Data for crystals that contain tin: locating a given minimum direct gap

Among 11 crystals that contain tin, one with a minimum direct gap of 3.5 eV is wanted, to within 0.1 eV. The minimum direct gap is obtained for each candidate in turn with r2SCAN, using VASP 6.6.1. Each structure had first been relaxed with PBE.

Each candidate is listed below together with its mean atomic mass, which is already known.

<table>
<tr><th>candidate</th><th>structure</th><th>mean atomic mass (u)</th></tr>
<tr><td>Si3SnO8</td><td>P2/m</td><td>27.6</td></tr>
<tr><td>SrSnS3</td><td>Pnma</td><td>60.5</td></tr>
<tr><td>CdSnO3</td><td>Pnma</td><td>55.8</td></tr>
<tr><td>Ba3Hf2SnO9</td><td>P4/mmm</td><td>68.8</td></tr>
<tr><td>Si3SnC4</td><td>R3m</td><td>31.4</td></tr>
<tr><td>Ba3Ti2SnO9</td><td>Pmm2</td><td>51.4</td></tr>
<tr><td>MgTa2SnO8</td><td>Amm2</td><td>52.7</td></tr>
<tr><td>Cs2SnI3Br3</td><td>Fmm2</td><td>111.7</td></tr>
<tr><td>SrCaSn2O6</td><td>P4/mmm</td><td>46.1</td></tr>
<tr><td>SiGe7Sn2C10</td><td>C2</td><td>44.7</td></tr>
<tr><td>Ca2TiSnO6</td><td>R3m</td><td>34.3</td></tr>
</table>

Among crystals that contain tin, a higher mean atomic mass has mostly gone with a smaller minimum direct gap in earlier results, and the choice of candidates is guided by this.

The first candidate is SrSnS3, with a minimum direct gap of 1.0 eV. Since the result falls short of the target, Si3SnO8 is chosen next for its lower mean atomic mass of 27.6 u. Its value is 3.4 eV. This crystal matches the target within the tolerance and is the one sought.